**Effect of biaxial strain in the (010) plane on the density of W3C (Pnma)**

The biaxial strain in the (010) plane at which W3C (Pnma) attains a density of 18.46 g/cm³, within 0.02 g/cm³, is sought through calculations with PBEsol in VASP 6.6.1. The computed data cover only the settings -2.4, -1.6, -0.8 and 0 %.

At -0.8 % the result is 18.33 g/cm³. The result is too low, and because stretching a crystal usually lowers its density, the correction points toward -1.6 %. The run there gives 18.46 g/cm³. The target of 18.46 g/cm³ is thus met within the tolerance.